I wanted to find the biaxial strain in its plane at which LaYGeI2 (single layer) had a minimum direct gap of 0.56 eV, to within 0.01 eV, and ran LDA (VWN) calculations in FLEUR MaX-R8.1 to find it. I used structures that had been relaxed beforehand with PBE. The calculations could only be run at -1.5, -0.75, 0, +0.75 and +1.5 %.

Starting at 0 %, I got 0.46 eV. The value was below the target, but a single run gave no direction, so I tried -0.75 % as well. That gave 0.41 eV. The last two runs, joined by a straight line, pointed to about +1.50 %. The closest setting I could use was +1.5 %, and it gave 0.56 eV. That matched the target of 0.56 eV within the tolerance, so I stopped.

All runs mentioned so far are collected below in the order they were carried out.

```
strain (%),minimum direct gap (eV)
0,0.46
-0.75,0.41
1.5,0.56
```